A prescribed minimum direct gap for NaLi2CuO2 (I4mm) and the biaxial strain in the (001) plane required to reach it

The aim is to find the biaxial strain in the (001) plane that brings the minimum direct gap of NaLi2CuO2 (I4mm) to 2.750 eV, within 0.009 eV. This is done by a sequence of calculations with PBEsol in Quantum ESPRESSO. The settings open to calculation are restricted to -3, -1.5, 0, +1.5 and +3 %.

The starting point is +3 %, for which 2.696 eV is found. The first run was made at the outermost setting available, and the value it gave lies below the target. Only settings on one side therefore remain, and the next run is made at 0 %, which gives 2.797 eV. A straight line through the last two runs reaches the target at about +1.4 %. The nearest available setting is +1.5 %, which gives 2.752 eV. With this result the target of 2.750 eV is reached within the tolerance, and the search is ended.

The runs described above are listed in the table below in the order in which they were carried out.

```
strain (%)  minimum direct gap (eV)
3                             2.696
0                             2.797
1.5                           2.752
```